### The thickness of a film with (001) faces at which NaBr (rock salt) reaches a desired band gap

This search asks which thickness of a film with (001) faces gives NaBr (rock salt) a band gap of 4.19 eV, to within 0.01 eV. Each step is a PBE calculation in Quantum ESPRESSO. Each candidate setting must come from this list: 6, 9.1, 12.1 and 15.1 Å.

We start at 12.1 Å and obtain 4.17 eV. That is too low, and one run does not show which way to go, so we try 6 Å. It gives 4.28 eV. The target lies between the results at 6 Å and 12.1 Å, so we try 9.1 Å in between. It gives 4.19 eV. That meets the target of 4.19 eV within the tolerance, so no further runs are needed.